Picking a crystal from crystals of space group P3m1 to match a set effective hole mass

I search 10 crystals of space group P3m1 for an effective hole mass of 0.605 mₑ, allowing 0.040 mₑ. One candidate at a time, I compute the effective hole mass with PBEsol in SIESTA. The geometries come from a prior relaxation with PBE.

Earlier calculations give the minimum direct gap of each candidate, as listed below.

```
candidate    minimum direct gap (eV)
ScGa5N6                        1.883
Al2AsP                         1.749
LaLuO3                         4.266
ZrSiC2                         0.402
ZnSiN2                         0.677
ZrSi7C8                        0.958
SrLiLaTi3O9                    2.256
ScAl2BN4                       2.302
YAl3Ga2N6                      2.232
LaScO3                         3.600
```

Among crystals of space group P3m1, a larger minimum direct gap has mostly gone with a larger effective hole mass in earlier results, and this guides my choice.

I begin with LaScO3 and get an effective hole mass of 1.880 mₑ. The value is too high, so the next candidate is ZnSiN2, with a smaller minimum direct gap of 0.677 eV. It yields 0.594 mₑ. This crystal meets the requirement, and the search ends.